### Searching crystals that contain mercury for a wanted volume per atom

The question is which of 9 crystals that contain mercury has a volume per atom of 22.9 Å³, within 0.2 Å³. It is answered by calculating the volume per atom of the candidates one by one, with PET-OMat-S in UPET. Each candidate has a known mean atomic mass, and these values are listed in the following table.

| candidate | mean atomic mass (u) |
|---|---|
| Hg8SeS7 (P3m1) | 119 |
| Zn3Hg2TeSe2S2 (Pm) | 95 |
| NaSrInHg (P4/mmm) | 107 |
| Hg3As2 (Pn-3m) | 150 |
| CdHg4Te5 (I-4m2) | 155 |
| AlAgHg2S4 (I-42m) | 83 |
| Zn4Hg5Te6S3 (P1) | 118 |
| ZnCdHg2S4 (P3m1) | 88 |
| Zn4Hg2SeS5 (P3m1) | 75 |

Earlier results for crystals that contain mercury show that those with a higher mean atomic mass mostly have a larger volume per atom. This is used to guide the choice of the next candidate.

1. To begin with, the volume per atom of CdHg4Te5 is calculated. It is 36.9 Å³.
2. The result lies above the target. For this reason Zn4Hg2SeS5 is taken next, as its mean atomic mass is lower (75 u). A value of 22.9 Å³ is obtained.

This result lies within the tolerance, and the search among the crystals is stopped here after two runs.